Screening crystals of space group Im-3m by Debye temperature

Which of 13 crystals of space group Im-3m has a Debye temperature of 535.96 K, within 10.00 K? We calculate the Debye temperature with PET-OMAD-S in UPET 0.3.1, one candidate at a time. The next table collects the volume per atom for each candidate, as found in earlier calculations.

| candidate | volume per atom (Å³) |
|---|---|
| Al4CoRu3 | 12.7 |
| YSc3Cu4 | 17.4 |
| TaW7 | 15.9 |
| Al3Ru4Ge | 13.1 |
| Ti3Ru4Si | 13.6 |
| Sc3ZrRu4 | 16.0 |
| Sc4Cu3Ru | 16.3 |
| Y4CuIr3 | 19.5 |
| Al4RuOs3 | 13.3 |
| Sc3AlIr4 | 15.4 |
| Nb7Au | 17.4 |
| Al3Ru4Si | 12.8 |
| Al4Ru3Os | 13.2 |

Earlier results for crystals of space group Im-3m show that those with a larger volume per atom mostly have a lower Debye temperature. We use this to guide the choice. Our first choice, Y4CuIr3, yields 228.12 K. The value is too low. Next comes Al3Ru4Si, whose volume per atom of 12.8 Å³ is smaller, and it gives 518.31 K. Too low. A smaller volume per atom should help, so we try Al4CoRu3 (12.7 Å³) and get 534.53 K. With this crystal the search is complete after three runs, since it is the one we are looking for.